Searching among crystals of space group R-3m that contain selenium for a crystal with a chosen lattice parameter a

This search looks among 11 crystals of space group R-3m that contain selenium for a lattice parameter a of 3.8297 Å within 0.0200 Å. Each candidate is calculated in turn with vdW-DF-cx in SIESTA 5.4.2. For all candidates the mean atomic mass is known in advance, as the table shows.

| candidate | mean atomic mass (u) |
|---|---|
| NaBiSe2 | 97.5 |
| LiBiSe2 | 93.5 |
| SnSe2 | 92.2 |
| ScCuSe2 | 66.6 |
| Sc2Te2Se | 84.8 |
| Pb2TeSe | 155.2 |
| Pb2SeS | 131.4 |
| GaCuSe2 | 72.8 |
| Ge2TeSe | 88.0 |
| Sn2TeSe | 111.0 |
| Ga2Te2Se | 94.7 |

Earlier results for crystals of space group R-3m that contain selenium show that those with a higher mean atomic mass mostly have a larger lattice parameter a. This guides the choice among the candidates.

For the first candidate, Ga2Te2Se, the lattice parameter a comes out at 4.0150 Å.

Too high. Next is GaCuSe2, whose mean atomic mass of 72.8 u is lower, with a result of 3.8255 Å.

That matches 3.8297 Å closely enough, so the search stops after two runs.